# Identifying a crystal with a specified band gap among crystals of space group Cm

The aim is to find which of 10 crystals of space group Cm has a band gap of 1.458 eV, within 0.040 eV. The band gap is calculated for one candidate at a time with LDA in ABINIT. Structural relaxation had been carried out beforehand with PBE+D3(BJ).

The mean atomic mass of each candidate is already known and is listed below.

\begin{tabular}{lr}
\hline
candidate & mean atomic mass (u) \\
\hline
WMoO4 & 57.3 \\
ZrHfSe2S2 & 82.0 \\
ReMo2S6 & 63.4 \\
WMo2S6 & 63.1 \\
ReWMoS6 & 73.2 \\
ReMoS4 & 68.4 \\
AlInS3 & 47.6 \\
WMoS4 & 68.0 \\
Al2GaB3N6 & 20.0 \\
NbWS4 & 67.5 \\
\hline
\end{tabular}

The choice was guided by earlier results for crystals of space group Cm, in which a higher mean atomic mass mostly comes with a smaller band gap.

1. For the first candidate, ReMo2S6, the result is 0.000 eV.
2. Because the result is too low, Al2GaB3N6 is calculated next, as its mean atomic mass of 20.0 u is lower. It gives 1.453 eV.

The search ends here, as this crystal fits the target. In total, two runs were made.